### Selection by formation energy among crystals of space group Cmmm

Of 15 crystals of space group Cmmm, the one whose formation energy equals -1.7896 eV/atom to within 0.1000 eV/atom is to be identified. Calculations are done singly, with LDA using Quantum ESPRESSO. For each candidate, the volume per atom is available from earlier work and is summarised here.

| candidate | volume per atom (Å³) |
|---|---|
| ZrHfCo4Si4 | 12.73 |
| ScHfCo4Si4 | 12.73 |
| SiCO4 | 7.01 |
| Ta2O5 | 13.54 |
| NbMo | 15.95 |
| NbWO4 | 11.11 |
| TaRe | 15.60 |
| LaYRu4Si4 | 16.45 |
| Mn2FePt3 | 13.09 |
| TaMo | 15.98 |
| NbRuO4 | 10.81 |
| Y2ScAlN4 | 12.13 |
| Sc3InN4 | 11.20 |
| ScHfNi4Si4 | 13.03 |
| NbMo5 | 15.35 |

Earlier results for crystals of space group Cmmm show that those with a larger volume per atom mostly have a higher formation energy. This trend guides the choice of candidates here. The search began with NbMo. Its formation energy came out as -0.0846 eV/atom. The value lies above the target. The next calculation was for Sc3InN4, which has a smaller volume per atom (11.20 Å³), and the result was -1.7414 eV/atom. The result matches the target of -1.7896 eV/atom, so this is the crystal that was looked for. The search took two runs.